Which of the films with (010) faces has the wanted work function

Which of 10 films with (010) faces has a work function of 5.89 eV, within 0.04 eV? The work function is calculated with PBE in CP2K 2026.2, one candidate at a time. Earlier calculations give the mean nearest-neighbour distance for each candidate, as listed below.

| candidate | crystal structure | film | mean nearest-neighbour distance (Å) |
|---|---|---|---|
| TaWN2(010) | Pmc2_1 | 5.8 Å | 2.113 |
| Al3Ni2Cu(010) | Cmmm | 6.1 Å | 2.491 |
| YGe(010) | Cmcm | 10.8 Å | 2.875 |
| TaNbAsP(010) | Imm2 | 10.2 Å | 2.537 |
| WMo2(010) | Fmmm | 9.0 Å | 2.679 |
| CuSe2(010) | Pnnm | 9.3 Å | 2.460 |
| Hg(010) | bcc | 14.1 Å | 3.360 |
| Hf3Sn3Se2O10(010) | – | 10 Å, Se at the surface | 2.109 |
| TaWSi4(010) | Cmmm | 15.9 Å | 2.597 |
| TiIrO4(010) | Cmmm | 9.7 Å | 1.944 |

Among films with (010) faces, a larger mean nearest-neighbour distance has mostly gone with a smaller work function in earlier results. The search uses this as a guide.

Starting with Hg(010), the work function comes out as 4.16 eV. Al3Ni2Cu(010) follows, as its mean nearest-neighbour distance of 2.491 Å is smaller and the last result was too low. The result is 4.53 eV. Since the result is too low, TiIrO4(010) is chosen for its smaller mean nearest-neighbour distance (1.944 Å). It gives 5.90 eV. This matches the target of 5.89 eV within the tolerance, and after three runs the crystal sought has been found.